## A search among crystals of space group I4/mmm for a chosen formation energy

This search aimed to find, among 14 crystals of space group I4/mmm, one whose formation energy came within 0.09 eV/atom of -0.52 eV/atom. Each candidate was calculated in turn with PBEsol using SIESTA.

Each candidate's mean atomic mass was available in advance and is shown in the table below.

\begin{tabular}{lr}
\hline
candidate & mean atomic mass (u) \\
\hline
K2Na3Cl5 & 32.4 \\
Ba2MnCu2Se2O2 & 71.8 \\
K2Na3I5 & 78.2 \\
InCo2Ni & 72.8 \\
ZrAl3 & 43.0 \\
AlO & 21.5 \\
LaFe2Ge2 & 79.2 \\
Ca2SnO4 & 37.6 \\
Al3Ru2 & 56.6 \\
K2Na3Br5 & 54.7 \\
CsTi2P2 & 58.1 \\
TaAl3 & 65.5 \\
Pd3Mo & 103.8 \\
TlNi2S2 & 77.2 \\
\hline
\end{tabular}

The choice was guided by earlier results for crystals of space group I4/mmm, in which a higher mean atomic mass mostly went with a higher formation energy.

First, Ca2SnO4 was calculated, with a result of -2.53 eV/atom.

To bring the value up, the search moved to a higher mean atomic mass: LaFe2Ge2, with 79.2 u, gave -0.45 eV/atom.

The search therefore ended with this crystal, which came within the tolerance of the target.